Our question is at what strain along [11-20] under uniaxial stress the mean nearest-neighbour distance of Cu (hcp) reaches 2.539 Å, allowing a tolerance of 0.001 Å. To answer it, we run calculations with EAM in LAMMPS. Only 0, +1, +2 and +3 % are available as settings for the runs, and any answer must be chosen from among them.

A first run at 0 % gives us 2.551 Å. Since the first run sat at the edge of the available settings and its value was too high, all remaining candidates lie on one side. Of these, +2 % comes next, and it gives 2.543 Å. From a linear estimate based on the latest two runs, the target should be reached at about +3.0 %. We choose +3 % as the nearest setting and obtain 2.539 Å. With 2.539 Å at +3 %, we have reached the target of 2.539 Å. The search took three runs.